## Choosing the biaxial strain in the (110) plane that gives CsCaCl3 (cubic perovskite) a target strain normal to the plane

The strain normal to the plane of CsCaCl3 (cubic perovskite) is to be brought to −2.0 %, within 0.2 %, by choosing the biaxial strain in the (110) plane. Calculations use PET-MAD-S 1.6+D3(BJ) in UPET 0.3.1. Only the settings -3, -1.5, +1.5 and +3 % are available for calculation.

A first calculation at +1.5 % gives −1.1 %. The last result was too high. The relevant physical fact is that a crystal that is stretched in a plane usually gets thinner across it. Accordingly, +3 % was chosen next. This run gave −2.1 %. The target is met within the tolerance. The search ends with this run. An interpolation between the runs gives about +2.85 % for exactly −2.0 %.